The number of layers at which MoSe2 (P6_3/mmc) reaches a given minimum direct gap

Search for the number of layers that brings the minimum direct gap of MoSe2 (P6_3/mmc) to 1.897 eV, within 0.004 eV. The values are calculated with HSE06@PBE in GPAW 26.7.0. A relaxation with rVV10 preceded these calculations. Only the following settings are available: 1, 2, 3 and 4 layers.

A first calculation at 3 layers yields 1.909 eV. Too high. A single run cannot tell which way to go. The next run is at 2 layers: 1.933 eV.

The last step went the wrong way. The next run is at 4 layers, on the other side. It gives 1.899 eV. The result is close enough to the target 1.897 eV. No further run is needed.